# Searching among crystals that contain titanium for a target density

Which of 16 crystals that contain titanium has a density of 6.39 g/cm³, within 0.30 g/cm³? The density is calculated for one candidate at a time with PET-OMAD-S in UPET.

As a guide, the known values of the mean atomic mass are listed below for each candidate.

```
candidate          mean atomic mass (u)
TiSi2GeO8 (P-1)                      25
Ti5CoSb2 (I4/mcm)                    68
Hf3TiNb2N6 (C2/m)                    71
TiN (rock salt)                      31
LiTiAg2 (Heusler)                    68
TiTaNbRu3 (Amm2)                    104
TiTaWC3 (I4mm)                       75
ZrTi2N3 (P2/m)                       38
ZrTiMoN3 (I4mm)                      46
TiTaNbRu3 (Pmm2)                    104
TiO2 (P4_2/nmc)                      27
Ti2CdN2 (P4mm)                       47
Ti3Ta2 (P3m1)                       101
Hf2TiN3 (P2_1/m)                     74
Ti3Nb (Amm2)                         59
Ba3ZrTi2O9 (Cmmm)                    50
```

For crystals that contain titanium, earlier results indicate that the density is mostly higher when the mean atomic mass is higher. The search makes use of this.

Starting with TiO2, we obtain a density of 4.59 g/cm³. The value falls short of the target, so we turn to a higher mean atomic mass and calculate ZrTiMoN3 (46 u), which yields 7.37 g/cm³. A linear estimate from the last two results places the target near a mean atomic mass of 39 u. The closest remaining candidate is ZrTi2N3 (38 u), which yields 6.22 g/cm³. This value agrees with the target of 6.39 g/cm³ within the tolerance, so this crystal is the one looked for.